# Finding the pressure at which Cr2MoCN2 (Amm2) reaches a target density

Finding the pressure at which the density of Cr2MoCN2 (Amm2) is 7.834 g/cm³, within 0.006 g/cm³, took several PBEsol calculations in VASP 6.6.1, which I describe below. Runs are possible only at 0, 2, 4 and 6 GPa, so that is the set of settings to choose from.

The first run, at 0 GPa, gave 7.710 g/cm³. The value so far was too low, and since pressure raises the density, the next setting had to lie on the side that corrects this. I chose 2 GPa, which gave 7.751 g/cm³. A straight line through the last two runs reaches the target at about 6.0 GPa, and the nearest setting available is 6 GPa, which gave 7.831 g/cm³. Since this lies within the tolerance, the search was complete after three runs.